Calculations with PBEsol in VASP were run to find the share of Si replaced by Ge that brings the density of NiSi2 (fluorite) to 6.5 g/cm³, within 0.1 g/cm³. Calculations can only be run at 0, 37.5, 50, 75 and 100 %.

A first run at 100 % results in 7.4 g/cm³. A value that is too high, from a first run at an extreme setting, leaves settings on one side only. Next in line was 50 %, which gave 6.2 g/cm³. With the target bracketed by 50 % and 100 %, the run at 75 % follows, giving 6.9 g/cm³. No setting reaches the target. The results for the neighbouring settings 50 % and 75 % lie on either side of 6.5 g/cm³, but neither is within the tolerance. Closest is 50 %, at 6.2 g/cm³. A straight line between the two results crosses 6.5 g/cm³ at about 61 %.